We look for the pressure that brings the density of Mg2SiGeN4 (Pc) to 4.02 g/cm³ (tolerance 0.01 g/cm³), calculating with r2SCAN in the unnamed plane-wave code. Keep in mind that runs are restricted to 0, 2.5, 5 and 10 GPa.

A first run at 5 GPa comes out at 3.93 g/cm³. So far the result is too low. We know that pressure raises the density. That points to 10 GPa, which gives 4.02 g/cm³. Close enough to the target of 4.02 g/cm³. The search ends after two runs.